Among 11 crystals that contain nitrogen, the one with an effective hole mass of 0.30 mₑ, within 0.04 mₑ, is sought. The effective hole mass is calculated for one candidate at a time with LDA in GPAW. Prior to these calculations, all structures had been relaxed with r2SCAN.

The candidates are listed below together with their minimum direct gap, taken from earlier calculations.

```
candidate    structure  minimum direct gap (eV)
YAl2GaN4            Pm                    2.721
GaAl3N4             Cm                    3.629
B2PN             P-4m2                    1.186
Sc3Ga2InN6          C2                    1.663
Ga3AlN4           P3m1                    2.434
ScAlN2          Pca2_1                    1.767
HfZnN2            R-3m                    2.560
Ca3LiMgB3N6       R-3m                    2.590
LaSc4InN6         C2/m                    1.351
YSc4InN6          C2/m                    1.396
Si5GeN8             Cc                    4.324
```

Candidates were chosen with reference to earlier results for crystals that contain nitrogen, which show that a larger minimum direct gap mostly goes with a larger effective hole mass.

The first candidate is ScAlN2, for which an effective hole mass of 0.73 mₑ is obtained.

Since the value is too high, the search moves to a smaller minimum direct gap. For B2PN, with 1.186 eV, 0.32 mₑ is obtained.

This is within the tolerance of the target, 0.30 mₑ, and this crystal is therefore identified as the one sought. The search ended after two runs.